This search finds the share of Pb replaced by Sn for which the volume per atom of Pb4Te2SeS (C2/m) equals 29.297 Å³ within 0.100 Å³. Calculations: PBEsol, VASP 6.6.1. Calculations exist for 0, 37.5, 62.5, 87.5 and 100 % and for no other settings.

The first run, at 62.5 %, gives 28.821 Å³.
Below target. With only one run the direction is unclear, so we test 0 %, which gives 30.063 Å³.
From the last two runs, a straight line hits the target at roughly 39 %. At 37.5 %, the closest setting, the result is 29.272 Å³.
This is within the tolerance, so the search ends.